Among 15 films with (11-20) faces, which one has an ionisation energy of 2.809 eV, to within 0.090 eV? Each candidate is calculated in turn with PBEsol, using GPAW. Earlier calculations give the band gap of each candidate, as listed in the table below.

| candidate | crystal structure | film | band gap (eV) |
|---|---|---|---|
| InAgS2(11-20) | P3m1 | 8.2 Å | 0.88 |
| K3Na2Bi5S10(11-20) | – | 10 Å, Na at the surface | 1.07 |
| AlIn2As3(11-20) | P3m1 | 6.3 Å | 0.38 |
| Cd2TeS(11-20) | R3m | 4.4 Å | 2.06 |
| AlGa2P3(11-20) | P3m1 | 7.7 Å | 1.23 |
| Mg3Se2S(11-20) | P3m1 | 6.2 Å | 2.71 |
| BiP(11-20) | R3m | 6.1 Å | 0.26 |
| InSb(11-20) | wurtzite | 4.6 Å | 1.32 |
| InAlSb2(11-20) | P3m1 | 4.5 Å | 1.43 |
| K4ZnP2(11-20) | R-3m | 8.4 Å | 0.37 |
| ZnSiO3(11-20) | R3m | 11.0 Å | 2.60 |
| MgTiBi2O6(11-20) | R-3 | 5.6 Å | 3.06 |
| ZnCdO2(11-20) | P3m1 | 10.1 Å | 0.65 |
| LiAgCl2(11-20) | R-3m | 3.7 Å | 3.95 |
| CdSnP2(11-20) | P3m1 | 4.1 Å | 1.52 |

To guide the choice, we rely on earlier results for films with (11-20) faces: where the band gap is larger, the ionisation energy is mostly higher as well.

We start with MgTiBi2O6(11-20). Its ionisation energy is calculated to be 5.251 eV. Too high. A smaller band gap should help, so K4ZnP2(11-20) is next, with a band gap of 0.37 eV. It gives 2.830 eV. That is within the tolerance, so the search ends here after two runs.